Starting from 12 crystals that contain magnesium, candidates were calculated one by one with SevenNet-l3i5 in SevenNet to find one with a transverse speed of sound of 1.892 km/s, within 0.100 km/s. The following table lists the mean atomic mass of each candidate, which was known before any calculation.

| candidate | structure | mean atomic mass (u) |
|---|---|---|
| Mg2Sc2AlGaO8 | Pm | 25.9 |
| MgSiP2 | I-42d | 28.6 |
| Mg4Zn2CdO7 | C2/m | 32.3 |
| MgZn3Cd2O6 | Cm | 45.1 |
| Mg2HfSiAs4 | I-4 | 69.4 |
| Mg4ZnCd2O7 | Cm | 35.7 |
| Mg5Te4S | R3m | 66.4 |
| Mg3ZnSi4N8 | R-3m | 22.7 |
| MgAl4SnO8 | C2/m | 27.1 |
| Sr2CaMgC4O12 | Pm | 24.0 |
| MgTiGeO5 | Amm2 | 28.1 |
| MgHf4Pt | C2/m | 155.6 |

Candidates were chosen using a trend seen in earlier results for crystals that contain magnesium, where a higher mean atomic mass mostly came with a lower transverse speed of sound. The first calculation, for Mg3ZnSi4N8, gave a transverse speed of sound of 5.263 km/s. Since the value was too high, Mg2HfSiAs4 was calculated next, as its mean atomic mass of 69.4 u was higher. The result was 1.673 km/s. From the last two results, a straight line pointed to a mean atomic mass of about 66.6 u. The remaining crystal closest to this was Mg5Te4S, with 66.4 u. Its result was 1.960 km/s. This crystal met the target of 1.892 km/s and was therefore the one sought.